Finding the biaxial strain in the (001) plane that gives CdTe (zinc blende) a chosen band gap

Problem: find the biaxial strain in the (001) plane for which the calculated band gap of CdTe (zinc blende) lies within 0.01 eV of 1.87 eV. Method: B3PW91, in PySCF. The crystal structures used here had been relaxed beforehand with PBEsol. Only the following settings are available for runs: 0, +0.5, +1 and +1.5 %.

Starting at +0.5 %, we find 1.83 eV.
Too low, but a single point says nothing about the slope. We therefore run at 0 %, which gives 1.87 eV.
This result is close enough to the target of 1.87 eV, and we stop here after two runs.